The aim of this experiment is to find the shear strain between [100] and [001] at which Ba2TaAlO6 (P4/mmm) has a minimum direct gap of 1.222 eV, with a tolerance of 0.004 eV. The runs use PBEsol in SIESTA 5.4.2. Calculations are available only at the following settings: 0, +1.8, +3.6 and +5.4 %.

Run 1 is made at +1.8 %. It gives 1.215 eV.

The result falls short of the target. With only one run the direction is unclear, so 0 % is tried as a second point and gives 1.234 eV. The search ends without a match. Between 0 % and +1.8 % there is no further setting, and the target of 1.222 eV lies between their results. Neither is close enough. The nearer result belongs to +1.8 %, namely 1.215 eV. Interpolating linearly, the target would be reached at about +1.1 %.